Suppose a minimum optical phonon frequency of 24 cm⁻¹ is required, within 3 cm⁻¹. Which of 12 crystals of space group Imm2 provides it? We calculate candidates one at a time, using UPET 0.3.1 with PET-OMat-S.

The bulk modulus of each candidate is known from earlier calculations and is listed in the table below.

```
candidate   bulk modulus (GPa)
GaIn4Sb2P3               49.41
Al2InSbAs2               54.33
Hg5TeSe2S2               41.61
BeHg2Te3                 38.88
Al3AsP2                  77.04
Si9C                     97.05
SiGe8C                   69.75
MgHg2S3                  51.07
CrOsW2O12               145.39
CoIrRuSi6               168.01
GaInBP3                  87.75
Hg5Te3Se2                36.61
```

Earlier results for crystals of space group Imm2 show that those with a higher bulk modulus mostly have a higher minimum optical phonon frequency. This guides the choice of the next candidate. For CrOsW2O12, the first candidate, the result is 35 cm⁻¹. Too high, then. Next is Si9C, whose bulk modulus of 97.05 GPa is lower, and it yields 118 cm⁻¹. The value for Si9C went the wrong way, which shows that bulk modulus alone does not decide the outcome. We go on. To bring the value down, Hg5Te3Se2 is calculated (bulk modulus 36.61 GPa, lower): 22 cm⁻¹. That result matches the target of 24 cm⁻¹, and the search stops after three runs.